# Mean nearest-neighbour distance of HfO2 (Pca2_1) as a function of share of Hf replaced by Zr

Goal: find the share of Hf replaced by Zr at which HfO2 (Pca2_1) has a mean nearest-neighbour distance of 2.096 Å, within 0.001 Å. We use MACE-MPA-0 calculations in MACE. The data set covers 0, 25, 50, 75 and 100 % and no other settings.

The search begins at 50 %, with a result of 2.090 Å. This is below the target, and the direction is not yet known. The next run is at 100 % and gives 2.104 Å. A linear estimate from the last two runs gives about 71 %. We run at the nearest setting, 75 %, and get 2.096 Å. This matches the target of 2.096 Å within the tolerance. The search stops after three runs.